### Locating the biaxial strain in the (001) plane at which SiC (zinc blende) attains a target mean nearest-neighbour distance

The aim is to find the biaxial strain in the (001) plane that brings the mean nearest-neighbour distance of SiC (zinc blende) to 1.8958 Å with a tolerance of 0.0020 Å. Calculations are carried out at the Tersoff level in LAMMPS. The settings considered here are limited to -2, -1, 0, +1 and +2 %.

An initial run at 0 % yields 1.8876 Å. The result to date is too low. It is established that stretching a crystal usually moves its atoms apart, so the search continues with +1 %, for which a value of 1.8956 Å is obtained. Agreement with 1.8958 Å is thus achieved within the tolerance, concluding the search after two runs.